Suppose we need a maximum zone-centre phonon frequency without LO shift of 778.1 cm⁻¹, within 8.0 cm⁻¹, and have 11 crystals of space group P3m1 that contain nitrogen to choose from. Using SevenNet-0 in SevenNet 0.13.0, we calculate the maximum zone-centre phonon frequency without LO shift of one candidate after another. The table below lists the mean nearest-neighbour distance of every candidate, taken from earlier calculations.

| candidate | mean nearest-neighbour distance (Å) |
|---|---|
| Al3P2N | 2.128 |
| Al2Ga4AsN5 | 2.001 |
| AlWN2 | 1.935 |
| YScN2 | 2.224 |
| Al4GaInN6 | 1.928 |
| ScAlB2N4 | 1.673 |
| ScAlIn2N4 | 2.058 |
| Cr2Mo4CN5 | 2.126 |
| Al2Ga4SbN5 | 2.026 |
| AlGaInN3 | 1.965 |
| HfTiNbN3 | 2.175 |

Earlier results for crystals of space group P3m1 that contain nitrogen show that those with a larger mean nearest-neighbour distance mostly have a lower maximum zone-centre phonon frequency without LO shift. We use this to guide the choice. Starting with HfTiNbN3, we get a maximum zone-centre phonon frequency without LO shift of 564.1 cm⁻¹. That is too low, so the next crystal should have a smaller mean nearest-neighbour distance: AlGaInN3, with 1.965 Å. It gives 709.3 cm⁻¹. Draw a straight line through the last two results: it reaches the target at a mean nearest-neighbour distance of about 1.865 Å. Among those left, Al4GaInN6 with 1.928 Å is nearest. Its result is 776.5 cm⁻¹. So this is the crystal we wanted, found after three runs.